The question is: what biaxial strain in the (001) plane brings the band gap of WO3 (P4/ncc) to 1.00 eV, to within 0.02 eV? The calculations use PBEsol in SIESTA 5.4.2. Runs can be done at -2, -1, 0, +1 and +2 %, and at no other setting.

The first setting tried is +2 %, which gives 0.59 eV. The result of the first run, made at the edge of the range of settings, was below the target. This leaves settings on one side only. Of these, 0 % is run next, with the result 0.94 eV. The result moved toward the target but did not reach it. So we go further, to −1 %, and get 1.04 eV. Here the search stops without success. The closest result is 1.04 eV, from −1 %. It is one of two neighbouring settings, −1 % and 0 %, whose results lie on either side of the target of 1.00 eV. Neither is within the tolerance. A straight line between these two results meets the target at about −0.6 %.